## Screening films with (110) faces for a specified ionisation energy

Calculations with r2SCAN in VASP are used to find, among 13 films with (110) faces, one whose ionisation energy equals 4.429 eV within 0.100 eV. One candidate is calculated at a time. The table below lists, for each candidate, the band gap obtained in earlier calculations.

| candidate | crystal structure | film | band gap (eV) |
|---|---|---|---|
| BeSe(110) | zinc blende | 3.6 Å | 4.0 |
| Ge(110) | Ia-3 | 9.8 Å, H-capped | 0.2 |
| TiO2(110) | P4_2/mnm | 16.2 Å | 2.0 |
| K2O(110) | antifluorite | 11.2 Å | 1.4 |
| HgS(110) | zinc blende | 16.6 Å | 0.5 |
| SiO2(110) | I-42d | 5.3 Å | 4.9 |
| InAs(110) | zinc blende | 17.2 Å | 0.7 |
| GaSb(110) | zinc blende | 6.5 Å | 0.2 |
| SrF2(110) | fluorite | 4.1 Å | 6.6 |
| HfO2(110) | I4_1/amd | 7.0 Å | 4.0 |
| ThBaTe4(110) | C2/m | 5.7 Å | 1.4 |
| ZrHfO4(110) | I4_1/a | 3.6 Å | 4.2 |
| InAgSe2(110) | I-42d | 6.4 Å | 1.7 |

For films with (110) faces, earlier results indicate that band gap and ionisation energy mostly rise together. Candidates with a larger band gap are therefore expected to have a higher ionisation energy.

The first candidate is InAs(110), with an ionisation energy of 5.080 eV.

As the result exceeds the target, the next candidate should have a smaller band gap. Ge(110), with 0.2 eV, yields 4.402 eV.

This value lies within the tolerance, which identifies the crystal sought. The search stops after two runs.